Which strain along [100] under uniaxial stress gives Ti2CrAl12Mo (P4/mmm) a volume per atom of 15.11 Å³? The tolerance is 0.01 Å³. Runs with PBEsol in VASP settle this. Only the settings 0, +0.75, +1.5 and +2.25 % are available for runs.

Run one is at 0 %. It gives 14.97 Å³.

The value so far is too low. It is known that stretching a crystal usually gives it more volume. The next setting is chosen on the side this points to. That setting is +1.5 %. It gives 15.06 Å³.

A linear estimate from the last two runs puts the target near +2.33 %. The run is made at +2.25 %, the closest setting. The result is 15.11 Å³.

This is close enough to the target. No further runs are needed.

The table below lists all runs in the order in which they were made.

```
strain (%),volume per atom (Å³)
0,14.97
1.5,15.06
2.25,15.11
```